This search finds the strain along [100] under uniaxial stress that brings the band gap of In2TeSe (Cm) to 0.26 eV, with a tolerance of 0.01 eV. All runs were done with PBE+D3(BJ) in GPAW. For this question, the choice is limited to -2.4, -1.6, -0.8 and 0 %, since those are the only settings at which runs are possible.

A first calculation at 0 % returns 0.22 eV. Starting from an extreme setting, the first result was too low. Settings on that side are exhausted by definition, so we move inward to -0.8 %. The result there is 0.26 eV. That result is close enough to the target, and the search ends.